# Finding the pressure that gives Na3YBr6 (Fm-3m) a chosen volume per atom

We want the pressure at which Na3YBr6 (Fm-3m) has a volume per atom of 29.86 Å³, with a tolerance of 0.30 Å³. Each run is a PET-MAD-S 1.6 calculation in UPET. For this question, the set of allowed settings is fixed: 0, 2, 4 and 6 GPa.

At 0 GPa, the first run gives 34.48 Å³. The next run uses 2 GPa and gives 31.68 Å³. This choice follows from two facts: the value so far is too high, and pressure lowers the volume per atom.

A linear estimate from the last two runs puts the target near 3.3 GPa. We use the closest available setting, 4 GPa. It gives 29.87 Å³. This lies within the tolerance around the target, and the search is complete after three runs.